Setting the density of Ba3SrNb2O9 (P-3m1) by adjusting the share of Ba replaced by Ca

We want the share of Ba replaced by Ca at which Ba3SrNb2O9 (P-3m1) has a density of 5.29 g/cm³, give or take 0.10 g/cm³, and find it with PBEsol in CP2K. Any answer must be taken from the settings that can actually be run, which are 0, 33.3, 66.7 and 100 %.

At 0 %, the first value obtained is 5.84 g/cm³. The first setting tried sits at the edge of the range, and the result was too high. Only settings on one side are left to try. 33.3 % comes next and yields 5.27 g/cm³. That is close enough to the target of 5.29 g/cm³, and the search stops after two runs. If we interpolate between the runs, exactly 5.29 g/cm³ corresponds to about 32.1 %.